Finding the right biaxial strain in the (0001) plane for a chosen mean nearest-neighbour distance in NbMo3C2N2 (P3m1)

Calculations with r2SCAN, run in the unnamed plane-wave code, are used here to find the biaxial strain in the (0001) plane that brings the mean nearest-neighbour distance of NbMo3C2N2 (P3m1) to 2.198 Å within 0.002 Å. Not every setting is open to calculation. Runs can be carried out at 0, +1.2, +2.4 and +3.6 % only.

Starting at 0 %, the calculation gives 2.169 Å.

It is well established that stretching a crystal usually moves its atoms apart. Given that the current value is too low, +1.2 % is the natural next choice, and it yields 2.181 Å.

By a linear estimate from the last two runs, the target lies near +2.9 %. The run at +2.4 %, the nearest setting available, gives 2.193 Å.

That was a move in the right direction, only too short. A run further on, at +3.6 %, yields 2.205 Å.

Here the search comes up empty. Results for the neighbouring settings +2.4 % and +3.6 % enclose the target of 2.198 Å, but both miss the tolerance. Closest is +2.4 %, at 2.193 Å, and a straight line between the two results meets the target near +2.9 %.